# Search over thickness of a film with (010) faces for a target ionisation energy in Al3GaAs3P (Cm)

The question was at which thickness of a film with (010) faces the ionisation energy of Al3GaAs3P (Cm) reaches 5.595 eV, within 0.020 eV. We answered it with PBEsol+D3(BJ) calculations in SIESTA 5.4.2. All calculations started from structures that had been relaxed with PBE. Calculations could be set up at 4, 6, 8 and 10 Å and at no other settings.

Starting at 8 Å, we obtained 5.308 eV. The value was below the target. Since the direction was not yet known, we tried 6 Å next and got 5.315 eV. The last step went the right way but not far enough, so the next run was at 4 Å, further on. It gave 5.588 eV. It lay within the tolerance, and the search stopped there.